For BN (wurtzite), the biaxial strain in the (0001) plane is varied until the band gap equals 7.047 eV within 0.005 eV. Each run is a G0W0@LDA calculation in ABINIT. Before these calculations, all structures had been relaxed with PBE. Only the settings 0, +0.5, +1 and +1.5 % can be run.

Run 1 at +1 %: 7.119 eV.

This is above the target. One run does not show which direction to go, so a second run is made at 0 %. It gives 7.045 eV. This satisfies the tolerance, so no further runs are needed. Total: two runs.